## Searching crystals that contain tellurium for a wanted longitudinal speed of sound

We search 12 crystals that contain tellurium for one with a longitudinal speed of sound of 4.20 km/s, allowing 0.03 km/s either way. Each candidate is calculated on its own, with r2SCAN in VASP 6.6.1. Here is the mean atomic mass of each candidate, which is already known:

```
candidate    structure  mean atomic mass (u)
AlCd2AgTe4       I-42m                 108.8
CrTe         rock salt                  89.8
Cd4TeSe2S        P-42m                  95.9
Cd2TeSe            R3m                 107.8
MgBeHg2Te4        P3m1                 118.1
InAgTeSe    I2_12_12_1                 107.3
MgCd2Te3        P6_3mc                 105.3
Cd2HgTeS2         P3m1                 102.9
Ga2TeS2         I4_1md                  66.2
Sn2TeS          P4/mmm                  99.3
Hg2TeS            P3m1                 140.2
LaTe         rock salt                 133.3
```

For crystals that contain tellurium, a higher mean atomic mass mostly goes with a lower longitudinal speed of sound, as earlier results show. That helps us decide which candidate to try. We start with Sn2TeS. Its longitudinal speed of sound comes out as 3.91 km/s. Too low. So we look for a lower mean atomic mass and choose CrTe, at 89.8 u. Its result is 4.18 km/s. So this is the crystal we were looking for, and the search stops here after two runs.